We search 9 crystals that contain germanium for one with a minimum optical phonon frequency of 40.03 cm⁻¹ within 5.00 cm⁻¹, calculating minimum optical phonon frequency with r2SCAN in the unnamed plane-wave code for one candidate at a time. The following table lists the known mean atomic mass of each candidate.

| candidate | structure | mean atomic mass (u) |
|---|---|---|
| ZrGeO4 | I4_1/a | 37.98 |
| TiGeO4 | I-4m2 | 30.75 |
| GaInGeO4 | R3m | 45.88 |
| HfSi5Ge6 | C2 | 62.89 |
| GeSe2 | I-42d | 76.86 |
| Cu2HgGeS4 | I-42m | 66.07 |
| ZrTaGe2 | P4/mmm | 104.36 |
| Ge7Pb | Pmm2 | 89.45 |
| Be2GeSnAs4 | I-4 | 63.63 |

The selection is guided by earlier results for crystals that contain germanium: in these, the minimum optical phonon frequency mostly falls as the mean atomic mass rises.

The first calculation, for TiGeO4, yields 195.36 cm⁻¹. The next candidate, Ge7Pb, has a higher mean atomic mass of 89.45 u, chosen because the last result was too high. Its result is 42.95 cm⁻¹. This crystal meets the criterion. The search ends after two runs.